At which strain along [100] under uniaxial stress does Zr2Ni (I4/mcm) reach a phonon-limited resistivity at 300 K of 68.95 μΩ cm, within 0.50 μΩ cm? PBEsol calculations in the unnamed plane-wave code answer this. Only the settings -1.2, 0, +1.2 and +2.4 % are available for runs.

At +2.4 %: 75.06 μΩ cm. With the extreme setting the value is too high, which leaves settings on one side only. +1.2 % comes next and gives 69.08 μΩ cm. This matches 68.95 μΩ cm within the tolerance. The search ends after two runs.